The shear strain between [110] and [001] at which the band gap of AlP (zinc blende) reaches 1.405 eV within 0.010 eV is sought. It is determined by WC calculations with FLEUR MaX-R8.1. The calculations were based on structures previously relaxed with r2SCAN. Results can be obtained at 0, +1.5, +3 and +4.5 % and at no intermediate or additional settings.

The first run, at +3 %, gives 1.320 eV.

The value is too low. To find which way to go, a run at +1.5 % is made, giving 1.400 eV.

This result lies within the tolerance of the target value, so no further runs were made.